# Pressure as a route to a target shear modulus in ZrSiO4 (I4_1/amd)

The question is at which pressure the shear modulus of ZrSiO4 (I4_1/amd) reaches 105.3 GPa, within 0.5 GPa. Calculations with PBEsol in VASP answer it. Calculations are available only at 0, 5, 10 and 20 GPa, so the answer must be chosen from these settings.

A first calculation at 0 GPa yields 101.6 GPa.

The value from the first run, made at a limiting setting, falls below the target. The search therefore continues on the only side left, where 5 GPa gives 105.1 GPa.

This meets the target of 105.3 GPa within the tolerance, and no further runs are needed.